To establish the pressure that gives Zr4GeO10 (I4/mmm) a lattice parameter c of 24.843 Å (tolerance 0.020 Å), a series of rigid-ion Morse calculations was performed with LAMMPS. Runs are available at 0, 4, 8, 12 and 16 GPa and at no other settings.

At 0 GPa, the initial run gave a value of 25.239 Å. The current result was too high, and given that pressure usually shortens the lattice parameters, the appropriate next setting was 4 GPa. This run returned 25.133 Å. From a linear estimate through the last two runs, the target should be reached at roughly 14.9 GPa. At 16 GPa, the closest accessible setting, the value was 24.854 Å. The target is satisfied at 16 GPa, where the value is 24.854 Å. This required three runs.